Which of 12 crystals that contain antimony has an effective electron mass of 0.45 mₑ, within 0.01 mₑ? To answer this, the effective electron mass is calculated for one candidate at a time with LDA in SIESTA. Structural relaxation preceded the calculations and was carried out with PBEsol. Known from earlier calculations, the minimum direct gap of the candidates is as follows.

| candidate | minimum direct gap (eV) |
|---|---|
| Rb2AgSb (Cmcm) | 1.171 |
| ScSbSe3 (Cc) | 0.928 |
| Ca2MgSb2H4O10 (P-1) | 2.762 |
| Ga6SbAsP4 (Pm) | 0.395 |
| Pt4SbP7 (R3) | 1.276 |
| Al2In3SbP4 (Cm) | 0.759 |
| K2NbSbO6 (Pmm2) | 1.267 |
| Ga5SbAs2P2 (Cm) | 0.414 |
| Al2InSbAs2 (I-4m2) | 0.638 |
| Ca3Li3SbAsP (P-6) | 0.955 |
| Ga5SbP4 (I-4m2) | 0.715 |
| Al2InSb3 (I-4m2) | 0.695 |

Among crystals that contain antimony, a larger minimum direct gap has mostly gone with a larger effective electron mass in earlier results. The choice of candidate follows this.

As a starting point, K2NbSbO6 is calculated, giving an effective electron mass of 0.23 mₑ.

A larger minimum direct gap is needed after this low result, and Ca2MgSb2H4O10, at 2.762 eV, is calculated next, giving 0.45 mₑ.

Since its value falls within the tolerance, this crystal is the one sought.